Locating a crystal with a chosen bulk modulus among crystals that contain gold

Our target is a bulk modulus of 125.3 GPa, within 3.0 GPa, among 13 crystals that contain gold. Candidates are calculated one at a time with PBEsol in CP2K.

For reference, the table below lists the volume per atom of each candidate, taken from earlier calculations.

```
candidate,volume per atom (Å³)
Ca6AuSiN2 (Fm-3m),21.85
AgAuPb2 (Heusler),23.89
Ga2Au (antifluorite),18.79
Al2Au (antifluorite),18.08
ScAu (CsCl type),18.83
LiCdAuSn (F-43m),19.26
ZnAu (CsCl type),15.32
AuPt (WC type),16.06
AuSn2 (fluorite),25.74
MnAu (CsCl type),15.92
AlCd2AuSe4 (I-42m),26.41
Al2CuAuS4 (I-4),19.33
CaAuSb (half-Heusler),25.59
```

We are guided by earlier results for crystals that contain gold, in which a larger volume per atom mostly came with a lower bulk modulus.

Calculating Al2CuAuS4 first, we find a bulk modulus of 88.1 GPa. Being below the target, this calls for a candidate with a smaller volume per atom. AuPt, at 16.06 Å³, gives 231.1 GPa. The last two results, joined by a straight line, suggest a volume per atom of about 18.48 Å³. Among the remaining crystals, Ga2Au with 18.79 Å³ is closest. Its result is 89.6 GPa. Drawing a straight line through the last two points, we expect the target at a volume per atom of roughly 18.10 Å³. Al2Au, at 18.08 Å³, is the nearest of those remaining and gives 115.7 GPa. None of the candidates left untried has a volume per atom between 16.06 Å³ and 18.08 Å³, which is where the results and the search rule place the crystal we want. We therefore close the search without a match. Of all the crystals computed, Al2Au came nearest, at 115.7 GPa.